The question here is at which biaxial strain in the (10-10) plane the band gap of Mg2Ge2N3Cl3 (R3) reaches 2.925 eV, within 0.006 eV. We'll answer it with mBJ calculations in VASP. The geometries come from an earlier relaxation with PBEsol. We can only run it at 0, +1.2, +2.4 and +3.6 %, so those are the settings to pick from.

Starting at 0 %, we get 2.986 eV. Too high on the first try, and that was at the end of the range, so there is nothing further in that direction. We go to +2.4 %, which comes out at 2.869 eV. A straight line through the last two runs hits the target at about +1.3 %. The nearest setting we can use is +1.2 %, which gives 2.925 eV. That's within the tolerance of the target, so we can stop here.

For reference, this is the full list of runs, kept in the order we ran them.

| strain (%) | band gap (eV) |
|---|---|
| 0 | 2.986 |
| 2.4 | 2.869 |
| 1.2 | 2.925 |